**Finding a crystal with a target ionisation energy among films that contain zinc**

The task is to find which of 9 films that contain zinc reaches an ionisation energy of 5.83 eV ±0.03 eV. Candidates are run one by one with PW91 in VASP. The crystal structures used here were relaxed with PBEsol first.

Previous calculations provide the band gap for each candidate, listed below.

```
candidate          crystal structure    film  band gap (eV)
ZnCdSe2(11-20)                  P3m1   6.2 Å          1.975
Zn2HgTe2Se(11-20)               P3m1   8.6 Å          1.293
TiZnO3(0001)                     R-3   9.2 Å          3.110
MgZnTe2(11-20)                   R3m  11.0 Å          1.978
ZnTe(110)                zinc blende  10.7 Å          1.772
ZnHgSeS(11-20)                  P3m1   8.0 Å          1.324
ZnCdTe2(110)                   I-42d  11.1 Å          1.521
ZnCdSeS(11-20)                   R3m   8.1 Å          1.834
HgZnTe2(11-20)                   R3m   8.9 Å          1.129
```

Earlier results for films that contain zinc show that a larger band gap mostly goes with a higher ionisation energy, which guides the choice here.

Starting with ZnCdTe2(110): 5.23 eV. Too low. A larger band gap should help, so the next candidate is MgZnTe2(11-20), with a band gap of 1.978 eV. It gives 5.50 eV. As the value fell short of the target, TiZnO3(0001), whose band gap is larger at 3.110 eV, was calculated next and gave 6.50 eV. Short answer: no hit. If the results so far and the search rule hold, the wanted crystal should have its band gap between 1.978 eV and 3.110 eV, and the untried candidates all lie outside that range. Closest result: MgZnTe2(11-20) with 5.50 eV.